# Searching crystals of space group Imm2 for a wanted minimum direct gap

The task is to find, among 10 crystals of space group Imm2, a crystal whose minimum direct gap is 1.73 eV to within 0.06 eV. The minimum direct gap is computed with PBE in Quantum ESPRESSO 7.5, one crystal after another.

The table below lists the formation energy for each candidate, taken from earlier calculations.

```
candidate    formation energy (eV/atom)
Al3Ga2Sb4As                     -0.1991
TiAl2PbO6                       -2.4049
Al4GaIn2P7                      -0.4785
In7AsP6                         -0.2400
InSbTeS2                        -0.1479
Mg5TeSeS3                       -1.2544
Al4GaIn2As7                     -0.3846
Al2SnPbO6                       -1.9889
Sc4AlIn2N7                      -1.0922
Al4GaIn2N7                      -0.7628
```

Earlier results for crystals of space group Imm2 show that those with a higher formation energy mostly have a smaller minimum direct gap. We use this to decide which candidate to try next.

For Al4GaIn2P7, the first crystal we calculate, the minimum direct gap is 1.38 eV. The result is below target, so Al4GaIn2N7, with a lower formation energy of -0.7628 eV/atom, is next. It gives 1.27 eV. The result for Al4GaIn2N7 moved away from the target, against the rule of thumb. So the formation energy is not all that counts, and we continue the search. With the value too low, the next choice is Sc4AlIn2N7, which has a lower formation energy of -1.0922 eV/atom and gives 1.16 eV. This is a step in the wrong direction: Sc4AlIn2N7 moved away from the target even though the formation energy suggested otherwise. We carry on. As the value falls short of the target, the next candidate is chosen with a lower formation energy. This is Al2SnPbO6 (-1.9889 eV/atom), which yields 1.65 eV. From the last two results, a linear estimate gives a formation energy of about -2.1353 eV/atom. Among the crystals not yet calculated, TiAl2PbO6 is closest with -2.4049 eV/atom. Its result is 1.73 eV. That makes it the crystal we set out to find.